## Mg2Si (antifluorite): setting the density by pressure

This section looks for the pressure that brings the density of Mg2Si (antifluorite) to 2.08 g/cm³ within 0.01 g/cm³. Each run is a PBEsol calculation in VASP 6.6.1. The settings we are able to run are 0, 1, 2 and 3 GPa, and no others.

The first setting is 1 GPa, which gives 2.05 g/cm³. The result so far is too low. Since pressure raises the density, the next run uses 3 GPa, which gives 2.11 g/cm³. The linear estimate from the last two runs is about 2.0 GPa. At 2 GPa, the nearest available setting, we get 2.08 g/cm³. The result lies within the tolerance, which completes the search.